### A target electron affinity among films with (11-20) faces

We're looking through 10 films with (11-20) faces for an electron affinity of 4.5 eV, with a tolerance of 0.1 eV. The electron affinity of each candidate is calculated with HSE06 in VASP as we go. One thing to keep in mind is that the structures were relaxed beforehand with a different method, r2SCAN. So we start from what earlier calculations give for the band gap of each candidate:

```
candidate	crystal structure	film	band gap (eV)
GaInSb2(11-20)	R3m	9.1 Å	1.248
AlGa3InP5(11-20)	R3m	5.9 Å	1.192
Al5SbAs3P(11-20)	R3m	8.1 Å	1.602
B5SbAs4(11-20)	R3m	6.9 Å	1.123
ZnIn4P4S(11-20)	R3m	8.2 Å	2.006
ZnHgSe2(11-20)	R3m	6.2 Å	2.038
Al3BiSbAs(11-20)	P3m1	8.6 Å	1.315
Al3Ga2Sb5(11-20)	R3m	4.3 Å	1.934
TiO2(11-20)	P6_222	12.4 Å	4.776
ScAl3N4(11-20)	P3m1	6.4 Å	3.673
```

Going by earlier results for films with (11-20) faces, those whose band gap is larger mostly have an electron affinity that is smaller. That steers the next pick. We start with Al5SbAs3P(11-20), whose electron affinity comes out as 4.0 eV. Below the target. Next is B5SbAs4(11-20), whose band gap is smaller at 1.123 eV, giving 4.5 eV. Finally, B5SbAs4(11-20) comes out at 4.5 eV, close enough to 4.5 eV, and we stop after two runs.